Target: an effective electron mass of 0.28 mₑ, give or take 0.01 mₑ. Candidates: 11 crystals of two elements. Method: revTPSS in VASP, one crystal per run. For every candidate, the band gap is available from earlier calculations. They are listed below.

```
candidate          band gap (eV)
SiO2 (rutile)              5.495
Sn3As4 (P-43m)             0.573
Si3N4 (Fd-3m)              3.388
NaCl (rock salt)           5.381
CdS (zinc blende)          1.201
MgS (rock salt)            3.036
SiC (zinc blende)          1.192
Cu3P (ReO3 type)           0.400
BaO (rock salt)            2.009
SiO2 (Pnma)                5.675
AlN (NiAs type)            4.892
```

For crystals of two elements, earlier results point one way: a larger band gap mostly comes with a larger effective electron mass. The choice of candidate follows this.

We start with MgS, which gives 0.35 mₑ.

The result is above the target, so we move to a smaller band gap. BaO has 2.009 eV and gives 0.47 mₑ.

The rule of thumb fails for BaO: its result moves away from the target. The band gap is not the whole story, and we keep going. Since that is too high, we pick a crystal with a smaller band gap, namely Sn3As4 at 0.573 eV. It gives 0.19 mₑ.

A linear estimate puts the required band gap at about 1.035 eV. Among the remaining crystals SiC, at 1.192 eV, is nearest. Its result is 0.28 mₑ.

That settles it. This crystal is the one looked for.